## Which share of Ga replaced by Al gives GaInSe2 (single layer) the lattice parameter a we want?

The task is to find the share of Ga replaced by Al at which GaInSe2 (single layer) has a lattice parameter a of 3.8591 Å, within 0.0007 Å. I use PBEsol in the unnamed code for the calculations. I can only run the calculations at 0, 33.3, 66.7 and 100 %, so the answer must be picked from these settings.

I begin with 0 %, which yields 3.8618 Å. Because the first setting was already the last one available in its direction, a value that is too high leaves me with one side to search. I pick 66.7 % and obtain 3.8554 Å.

I fit a straight line to the last two runs and read off about 28 %. The run at 33.3 %, the nearest available setting, gives 3.8594 Å. That is within the tolerance, which ends the search.